## On locating a prescribed transverse speed of sound among crystals that contain germanium

A transverse speed of sound of 4.037 km/s, within 0.100 km/s, is to be found among 9 crystals that contain germanium. Calculations with PBE in VASP are carried out for one candidate at a time. From earlier calculations, the mean nearest-neighbour distance is known for each of the candidates. The table below gives these values.

```
candidate              mean nearest-neighbour distance (Å)
Na2CdGe (F-43m)                                     3.0677
ZrPtGe (half-Heusler)                               2.6861
SiGeSn2O8 (Pmmm)                                    1.9022
ZnGeCl6 (R-3)                                       2.3680
Ru2SiGe (Heusler)                                   2.5881
MgGeO3 (R-3)                                        1.9200
NiPdGe2 (Pmm2)                                      2.4748
SiGe5N8 (F-43m)                                     1.8992
Si4GeSn3 (P-43m)                                    2.5287
```

In earlier results for crystals that contain germanium, the transverse speed of sound mostly falls as the mean nearest-neighbour distance rises, a larger mean nearest-neighbour distance going with a lower transverse speed of sound. This trend guides the selection.

The search begins with NiPdGe2, and its transverse speed of sound is found to be 2.050 km/s. This result is too low, so a crystal with a smaller mean nearest-neighbour distance is taken next: SiGe5N8, with a mean nearest-neighbour distance of 1.8992 Å. It gives 5.349 km/s. Since the value exceeds the target, a candidate with a larger mean nearest-neighbour distance is chosen, namely ZnGeCl6 (2.3680 Å). The calculation yields 2.097 km/s. A crystal with a smaller mean nearest-neighbour distance is needed because the last value is too low. The choice falls on SiGeSn2O8 (mean nearest-neighbour distance 1.9022 Å), which gives 4.060 km/s. With this, the crystal that was sought has been found.